**Finding the biaxial strain in the (0001) plane that gives NaInO2 (R-3m) a chosen volume per atom**

This section searches for the biaxial strain in the (0001) plane that gives NaInO2 (R-3m) a volume per atom of 13.080 Å³, within 0.020 Å³, using SevenNet-0 in SevenNet 0.13.0. Runs are limited to 0, +0.8, +1.6 and +2.4 %, and no other setting can be chosen.

We start at 0 % and obtain 12.930 Å³.

The next run uses +1.6 %. It was chosen because the value so far is too low and because stretching a crystal usually gives it more volume. The result is 13.206 Å³.

A linear estimate based on the last two runs points to about +0.87 %. At +0.8 %, the closest setting available, we obtain 13.069 Å³.

With that, the target is reached within the tolerance and the workflow stops.

Here is the full list of runs, kept in the same order as they were made.

```
strain (%)  volume per atom (Å³)
0                         12.930
1.6                       13.206
0.8                       13.069
```